One candidate at a time, the maximum zone-centre phonon frequency without LO shift of 14 crystals with the rutile structure is calculated with PBE in VASP 6.6.1 until one comes to 781.4 cm⁻¹, within 20.0 cm⁻¹.

Earlier calculations give the mean nearest-neighbour distance of each candidate:

\begin{tabular}{lr}
\hline
candidate & mean nearest-neighbour distance (Å) \\
\hline
PbCl2 & 2.9200 \\
TiO2 & 1.9605 \\
CeO2 & 2.2689 \\
RuSn2 & 2.6230 \\
BeF2 & 1.7025 \\
MgH2 & 1.9405 \\
CoF2 & 2.0217 \\
Ti2N & 2.0801 \\
PbO2 & 2.2070 \\
MgCl2 & 2.4986 \\
HfO2 & 2.0947 \\
WO2 & 1.9843 \\
SrCl2 & 2.9196 \\
MgF2 & 2.0097 \\
\hline
\end{tabular}

For crystals with the rutile structure, previous results link a larger mean nearest-neighbour distance to a lower maximum zone-centre phonon frequency without LO shift in most cases, which informs the next choice.

1. The first candidate is Ti2N, with a calculated maximum zone-centre phonon frequency without LO shift of 628.9 cm⁻¹.
2. Too low. The next choice is TiO2, whose mean nearest-neighbour distance is smaller at 1.9605 Å. It yields 769.5 cm⁻¹.

This crystal meets the criterion, so no further candidates are checked.